### Picking a crystal by net spin moment per atom among crystals that contain cobalt

The goal is a net spin moment per atom of 1.38 μB, within 0.05 μB. There are 14 crystals that contain cobalt to choose from, and each is calculated with PBE in SIESTA 5.4.2 only when needed. The crystal structures were relaxed beforehand with PBEsol, a different method from the one used for these values. The table below lists the density of states near the Fermi level of every candidate, taken from earlier calculations.

```
candidate     structure  DOS within 0.2 eV of the Fermi level (states/eV per atom)
AlCo            WC type                                                      0.642
FeCoPt2         Heusler                                                      1.366
CoPd            WC type                                                      0.996
In3Co4Au          P-6m2                                                      1.080
FeCo               Cmmm                                                      0.811
CoCu2            I4/mmm                                                      0.773
Sc2CoGeN4         P-6m2                                                      0.455
MnCo4Ni3          P-4m2                                                      0.886
LaCoPdSi2         I-4m2                                                      0.581
LaCoCuSi2         I-4m2                                                      0.692
AlCoCu     half-Heusler                                                      0.964
CoCuAg2            Ama2                                                      0.732
Co3Pd              Pmmm                                                      1.005
Co3W           P6_3/mmc                                                      0.679
```

In earlier results for crystals that contain cobalt, crystals with a higher density of states near the Fermi level mostly show a larger net spin moment per atom. That is the rule used here to select candidates.

First, LaCoCuSi2 is calculated, giving 0.14 μB. The result is too low, so the search moves to a higher density of states near the Fermi level. For Co3Pd, with 1.005 states/eV per atom, the value is 1.39 μB. So Co3Pd is the answer, with 1.39 μB, found after two runs.